**Band gap of PbTiO3 (P4mm) as a function of pressure: locating a target value**

The question addressed here is which pressure gives PbTiO3 (P4mm) a band gap of 1.637 eV, to within 0.010 eV. Runs are carried out with AM05 in SIESTA. Runs may be carried out at 0, 4, 8 and 16 GPa, and at no other settings.

Run one is made at 0 GPa and gives 1.728 eV. The first run was made at one end of the range of settings, and its value came out too high. Only settings on one side of it therefore remain, so 8 GPa was run next, giving 1.571 eV. On a linear estimate from the two most recent runs, the target lies near 4.6 GPa. A run at 4 GPa, the nearest available setting, gives 1.636 eV. With this the target of 1.637 eV is met to within tolerance, and no further runs are needed.